**Finding the biaxial strain in the (001) plane that gives In2IBr (Cm) the wanted strain normal to the plane**

We look for the biaxial strain in the (001) plane that gives In2IBr (Cm) a strain normal to the plane of −2.1 %, within 0.2 %. Each run is an LDA calculation in VASP 6.6.1. Only the settings -2, -1, +1 and +2 % can be used for the runs.

The first run is at −1 %. It gives 1.1 %. The current value is too high. Because a crystal that is stretched in a plane usually gets thinner across it, the next setting is +1 %. This run gives −1.0 %.

A linear estimate from the last two runs gives about +2.0 %. The nearest setting available is +2 %. There we get −2.0 %. This is within the tolerance, so the search ends.